From 11 sheets that contain selenium, find one with an electron affinity of 4.007 eV, to within 0.070 eV. Candidates are calculated singly with PBE in GPAW. The crystal structures were relaxed beforehand with another method, rev-vdW-DF2. From earlier calculations, the candidates have the band gaps shown in the table.

```
candidate                           form  band gap (eV)
B2SeC                           3 layers          0.225
SnSe                            3 layers          0.754
GaSe                            2 layers          1.480
Sb4Te3Se3                       2 layers          0.369
WSe2       turned 180°, Se over a hollow          1.475
PtSnP2Se6                       2 layers          0.815
Ge2SeS                          4 layers          1.111
ZrSe2                           3 layers          0.204
MnGeP2Se6                       2 layers          0.576
MoSe2                       single layer          1.494
ZrSn2Se6                        2 layers          0.190
```

For sheets that contain selenium, earlier results suggest that a larger band gap mostly comes with a smaller electron affinity. The candidates are picked with this in mind.

1. Candidate one, ZrSn2Se6, has an electron affinity of 5.540 eV.
2. Above the target: a larger band gap is needed, and GaSe, at 1.480 eV, gives 4.016 eV.

This is the crystal that was looked for, so the search ends here.